For SnPb2I6 (P3m1), the biaxial strain in the (0001) plane is varied until the density comes to 5.59 g/cm³ within 0.01 g/cm³. Method: rev-vdW-DF2, program: Quantum ESPRESSO 7.5. The available settings are limited to 0, +1.5, +3 and +4.5 %.

The first run is made at 0 %. Result: 5.68 g/cm³. Because stretching a crystal usually lowers its density, and the value obtained so far is too high, the search was moved to +3 %. This run gave 5.52 g/cm³. The last two runs, joined by a straight line, put the target near +1.7 %. At +1.5 %, the nearest available setting, 5.59 g/cm³ is obtained. This falls within the tolerance, so no further settings were tried.